Which of 10 crystals of space group P-6m2 has a density of states near the Fermi level of 0.467 states/eV per atom, within 0.020 states/eV per atom? The density of states near the Fermi level is calculated with optB88-vdW in SIESTA, one candidate at a time. All crystal structures had first been relaxed with rev-vdW-DF2. Already available for all candidates is the mean atomic mass:

| candidate | mean atomic mass (u) |
|---|---|
| WSbI | 144.2 |
| CrSbI | 100.2 |
| TiReTe4 | 124.1 |
| VMoSe2S2 | 61.5 |
| TaBiTe4 | 150.1 |
| MoSbI | 114.9 |
| TiMoSe2S2 | 61.0 |
| TaNbTe4 | 130.7 |
| NbWTe4 | 131.2 |
| ReMoTe4 | 132.1 |

Earlier results show a pattern for crystals of space group P-6m2. Those with a higher mean atomic mass mostly also have a higher density of states near the Fermi level, which guides the next pick.

The first candidate is VMoSe2S2. Its density of states near the Fermi level comes out at 0.388 states/eV per atom. To bring the value up, MoSbI follows, whose mean atomic mass of 114.9 u is higher. Result: 1.099 states/eV per atom. Above the target. A lower mean atomic mass is tried with CrSbI (100.2 u), which gives 0.761 states/eV per atom. After three runs, the search stops without a result. The results so far and the rule behind the search put the mean atomic mass of the wanted crystal between 61.5 u and 100.2 u. No untried candidate lies in that range. The closest result was VMoSe2S2, with 0.388 states/eV per atom.